Using GPAW with MS2, we search for the biaxial strain in the (0001) plane at which the band gap of ZnBeS2 (P3m1) comes to 3.348 eV within 0.020 eV. The structures used here come from a prior relaxation with PBEsol. Runs are only possible at the following settings: -3, -1.5, 0, +1.5 and +3 %.

We start at 0 %, which gives 3.506 eV. The result lies above the target. To learn which way to go, we add a run at −3 %, which gives 3.174 eV. A linear estimate from the last two results puts the target near −1.4 %. We therefore run at −1.5 %, the closest available setting, and obtain 3.350 eV. This is close enough to the target of 3.348 eV, within the tolerance, and the search ends after three runs.

The following table brings together each of the runs described above, kept in their original order.

```
strain (%)  band gap (eV)
0                   3.506
−3                  3.174
−1.5                3.350
```